### Tuning the mean nearest-neighbour distance of AlGa3O6 (R3) by biaxial strain in the (0001) plane

To establish the biaxial strain in the (0001) plane at which the mean nearest-neighbour distance of AlGa3O6 (R3) equaled 1.926 Å to within 0.002 Å, a series of MACE-MPA-0 calculations was run in MACE. Only the settings -1, 0, +1 and +2 % were available for the calculations.

The search began at 0 %, which gave 1.922 Å. Because stretching a crystal usually moves its atoms apart and the last result was too low, the search proceeded to +2 %. This run gave 1.944 Å. Since the target fell between the values obtained at 0 % and +2 %, an intermediate run at +1 % followed and yielded 1.933 Å. Between 0 % and +1 %, two adjacent settings, the result crossed the target of 1.926 Å without either value falling within the tolerance. The nearest result, 1.922 Å, was obtained with 0 %. By linear interpolation, the target corresponded to about +0.4 %.

All runs described above are listed below in the order in which they were carried out.

```
strain (%)  mean nearest-neighbour distance (Å)
0                                         1.922
2                                         1.944
1                                         1.933
```